The aim of this search is to find the biaxial strain in the (001) plane at which the strain normal to the plane of Hf2Pd (I4/mmm) reaches 1.43 %, within 0.10 %. Each setting is checked by a calculation with PBEsol in Quantum ESPRESSO 7.5. Calculations are limited to a fixed set of settings, namely -1, -0.5, +0.5 and +1 %.

A first calculation at +0.5 % yields -0.66 %. The latest result is too low. The next setting is taken from the side indicated by the fact that a crystal that is stretched in a plane usually gets thinner across it, so the search proceeds to -1 %, where the value is 1.40 %. With this, the target of 1.43 % is met within the tolerance, and no further runs are needed.